We look for the biaxial strain in the (0001) plane that gives In2Se2S (P-3m1) a density of 5.69 g/cm³, to within 0.01 g/cm³. Each run is an r2SCAN+D3(BJ) calculation in VASP. Only a limited set of settings is available. It consists of -2, -1, 0, +1 and +2 %.

Run one is at +2 %. It yields 5.48 g/cm³. Our value is too low. Because stretching a crystal usually lowers its density, the search moves toward 0 %. That run gives 5.61 g/cm³.

Next comes a linear estimate. The last two runs point to about -1.2 %. At -1 %, the closest setting, the result is 5.69 g/cm³. Close enough. The target of 5.69 g/cm³ is reached, and the search ends after three runs.